Among 11 crystals of space group P3m1, we look for one with a Fermi velocity of 6.613 ×10⁵ m/s within 0.200 ×10⁵ m/s. PBE+D3(BJ) calculations in CP2K handle one candidate after the other. Below, we list the mean atomic mass that is already known for each candidate.

```
candidate,mean atomic mass (u)
Hg2AsCl,127.9
BaGeAs2,90.0
Hg2AsF,123.8
InBSb2,92.3
Cu2PI,71.2
LiBTe2,68.2
Hg2AsBr,139.0
InAuSb2,138.8
Ge3Pb,106.3
SrGeAs2,77.5
Cu2AsCl,59.4
```

The search draws on a trend from earlier results: crystals of space group P3m1 with a higher mean atomic mass mostly have a higher Fermi velocity. Hg2AsF comes first and gives a Fermi velocity of 6.169 ×10⁵ m/s. To raise the value, the next candidate is Hg2AsCl, with a higher mean atomic mass of 127.9 u. It gives 6.479 ×10⁵ m/s. The result falls within the tolerance of the target, so this crystal is the one sought, found after two runs.